Adjusting the strain along [0001] under uniaxial stress until WS2 (R3m) has the required volume per atom

Which strain along [0001] under uniaxial stress puts the volume per atom of WS2 (R3m) at 16.88 Å³, within 0.03 Å³? Calculations with GFN1-xTB in tblite settle it. Runs are only available at -1, 0, +1 and +2 %.

I started at 0 % and got 16.94 Å³. Stretching a crystal usually gives it more volume. With the current value too high, that points to -1 %, and the run there gives 16.80 Å³. No setting reaches 16.88 Å³ within the tolerance. -1 % and 0 % are neighbours and bracket it, but both miss. The closest is 0 % with 16.94 Å³, and a straight line between the two results crosses 16.88 Å³ at about -0.4 %.